The aim is to find the biaxial strain in the (0001) plane at which the density of IrTe2 (CdI2 type) reaches 10.25 g/cm³, to within 0.01 g/cm³. Calculations with PBE+D3(BJ) in VASP 6.6.1 are used for this. No settings other than 0, +1, +2 and +3 % are available for calculation.

The first run, at +1 %, gives 10.35 g/cm³. Because stretching a crystal usually lowers its density, a value that is too high points towards +2 %. That setting yields 10.25 g/cm³. The result is close enough to the target, and no further runs are needed.